Candidates from a set of 8 crystals that contain zinc are calculated in turn, with r2SCAN in VASP 6.6.1, until one has an effective electron mass within 0.01 mₑ of 0.38 mₑ. Values of the minimum direct gap from earlier calculations are given below for all candidates.

| candidate | structure | minimum direct gap (eV) |
|---|---|---|
| Zn4CdO5 | I-4m2 | 0.70 |
| Zn2HgSe2S | Imm2 | 0.85 |
| CaZn6CdS8 | P-42m | 2.46 |
| Mg3ZnSi2O8 | R-3m | 4.55 |
| ZnAlAsSe | R3m | 2.00 |
| Ba2ZnGe2O7 | P-42_1m | 3.90 |
| Zn8Te7Se | Pmm2 | 1.53 |
| Zn5Hg3SeS7 | P3m1 | 0.63 |

For crystals that contain zinc, earlier results indicate that the effective electron mass is mostly larger where the minimum direct gap is larger. This serves as a guide. The first candidate is Zn5Hg3SeS7. Its effective electron mass comes out as 0.13 mₑ. A value below the target calls for a larger minimum direct gap. The choice is Ba2ZnGe2O7, whose minimum direct gap is 3.90 eV, and its result is 0.39 mₑ. The target was 0.38 mₑ. This crystal meets it within the tolerance, so the search stops here.